Screening crystals that contain sodium by effective electron mass

Here the task is to find, among 16 crystals that contain sodium, a crystal whose effective electron mass is 0.37 mₑ, with a tolerance of 0.03 mₑ. Each candidate is calculated separately with LDA, running VASP. Here is the minimum direct gap of each candidate, as found in earlier calculations.

```
candidate,structure,minimum direct gap (eV)
K3NaS2,Fd-3m,1.669
KNaTaNbO6,R3,2.182
NaLaSn2O6,Fm-3m,1.937
Na3ICl2,P-6m2,2.275
Na2TeH2O,Pm,1.610
NaCdCl3,cubic perovskite,2.695
NaAg2SbS4,I-42m,0.532
Na2TaNbO6,P4/mmm,2.015
NaTaSO2,P4/mmm,1.292
NaAg2PS4,I-42m,1.957
Na3Sb,Fm-3m,0.594
NaTaNbCuO6,R3,0.822
Na2TaNbO6,Amm2,3.708
BaNaZrNbO6,F-43m,2.317
Na2Zn3Te4,P-43m,0.961
Na2Cd3Te4,P-43m,0.896
```

Earlier results for crystals that contain sodium show that those with a larger minimum direct gap mostly have a larger effective electron mass. I use this to guide my choice.

I start with KNaTaNbO6, whose effective electron mass comes out at 0.54 mₑ. The result is too high. The next candidate should have a smaller minimum direct gap, so I take NaLaSn2O6, with 1.937 eV, and obtain 0.24 mₑ. From a linear estimate based on the last two results, the target should lie near a minimum direct gap of 2.043 eV. The closest remaining candidate is Na2TaNbO6 (P4/mmm) (2.015 eV). It gives 0.39 mₑ. That meets the target 0.37 mₑ within the tolerance, so the search ends with this crystal.